The pressure at which the band gap of AgGaS2 (I-42d) reaches 1.27 eV, within 0.01 eV, is determined from calculations with LDA in SIESTA. Runs can be carried out at 0, 1, 2 and 4 GPa and at no other settings.

A first run at 2 GPa gives 1.18 eV. This value is too low. Since a single run does not show in which direction the setting must be changed, a second calculation is performed at 0 GPa, which gives 1.08 eV.

The last two runs define a straight line that meets the target near 3.8 GPa. The closest setting that can be used is 4 GPa, which gives 1.27 eV. This result meets the target within the tolerance. The search was accordingly concluded, three runs having been made in all.

The calculations discussed in this section are collected below, listed in the order in which they were made.

```
pressure (GPa)  band gap (eV)
2                        1.18
0                        1.08
4                        1.27
```